**Finding the biaxial strain in the (0001) plane that gives MoSeS (P-6m2) the wanted density**

Task: find the biaxial strain in the (0001) plane at which the density of MoSeS (P-6m2) reaches 6.380 g/cm³, within 0.020 g/cm³. Each trial is an LDA calculation in CP2K 2026.2. The settings that can be run are -2, -1, 0, +1 and +2 %, and nothing in between.

A first calculation at 0 % yields 6.280 g/cm³.

So far the result is too low, and it is known that stretching a crystal usually lowers its density. The search therefore continues with -1 % and obtains 6.378 g/cm³. This result lies within the tolerance, and the search ends here.